The question for this part of the work was which of 9 crystals of three elements reaches a density of 3.9 g/cm³, within 0.3 g/cm³. We answered it with PBEsol calculations in GPAW 26.7.0, one candidate after another.

The table below gives the mean atomic mass of each candidate, which was known before the search began.

```json
[
  {"candidate": "BeHgS2 (P-4m2)", "mean atomic mass (u)": 68},
  {"candidate": "Zn2AgAu (Heusler)", "mean atomic mass (u)": 109},
  {"candidate": "TiNiSi4 (R-3m)", "mean atomic mass (u)": 36},
  {"candidate": "ZrSi5Ge6 (P3m1)", "mean atomic mass (u)": 56},
  {"candidate": "Ru2W3Mo (Amm2)", "mean atomic mass (u)": 142},
  {"candidate": "Fe2CoPd (Cmcm)", "mean atomic mass (u)": 69},
  {"candidate": "Sn3SeS2 (C2/m)", "mean atomic mass (u)": 83},
  {"candidate": "VSi5C6 (P-4m2)", "mean atomic mass (u)": 22},
  {"candidate": "HgZnTe2 (Pm)", "mean atomic mass (u)": 130}
]
```

The selection was guided by the trend seen earlier for crystals of three elements, in which a higher mean atomic mass mostly comes with a higher density.

For Ru2W3Mo, the first candidate, the density turned out to be 15.7 g/cm³.

The result was too high. We therefore chose a candidate with a lower mean atomic mass, VSi5C6 with 22 u, and obtained 3.5 g/cm³.

Following a straight line through the previous two results, we looked for a mean atomic mass near 26 u. The best match left was TiNiSi4, with 36 u, and it gave 4.2 g/cm³.

The search therefore stopped with this crystal as the one being looked for.